The question was which of 11 crystals that contain tin has a Debye temperature of 293.7 K, to within 10.0 K. I calculated the Debye temperature for one candidate at a time with MACE-MPA-0 in MACE 0.3.16.

For guidance, the table below gives the known mean atomic mass of each candidate.

```
candidate           mean atomic mass (u)
SrNb2SnO6 (P4/mmm)                 48.81
Ni3CuSn2 (Immm)                    79.51
SnPb2TeSe2 (Immm)                 136.44
CaSnO3 (R-3)                       41.36
SrHf2SnO6 (Pmm2)                   65.93
Sn4Te3S5 (R3m)                     84.83
NaTiSnBiO6 (R3)                    49.45
Ti5GeSnC5 (Cm)                     40.89
ZrSnTe (P4/nmm)                   112.51
HfTiSn2S8 (C2/m)                   60.02
Si5SnN8 (Pm)                       26.51
```

Within crystals that contain tin, earlier results point to a lower Debye temperature for those with a higher mean atomic mass in most cases, so I used that as a guide.

SrHf2SnO6 was calculated first and gave a Debye temperature of 400.6 K.

Since the result is above the target, I picked Sn4Te3S5, whose mean atomic mass is higher, at 84.83 u. It came out at 191.4 K.

A linear estimate based on the last two runs points to a mean atomic mass of about 75.59 u, so I took Ni3CuSn2, whose mean atomic mass of 79.51 u is the nearest remaining. It gave 289.2 K.

So this is the crystal in question, and the search ended after three runs.